Band gap of PbBi4Te7 (P-3m1) as a function of biaxial strain in the (0001) plane

The biaxial strain in the (0001) plane required for PbBi4Te7 (P-3m1) to have a band gap of 0.35 eV, within a tolerance of 0.01 eV, is found through a series of optB86b-vdW calculations in VASP. Before these calculations, the structures had been relaxed using PBE+D3(BJ). Calculations are available only at the settings -1.5, -0.75, 0, +0.75 and +1.5 %.

At 0 %, the initial run gives 0.32 eV. This value is too low, and a single run does not show which direction to take, so a second run is made at -1.5 %. It gives 0.39 eV. The last two runs, joined by a straight line, point to roughly -0.64 %. At -0.75 %, the closest setting that can be used, the result is 0.35 eV. This value lies within the tolerance of the target, so the search stops here.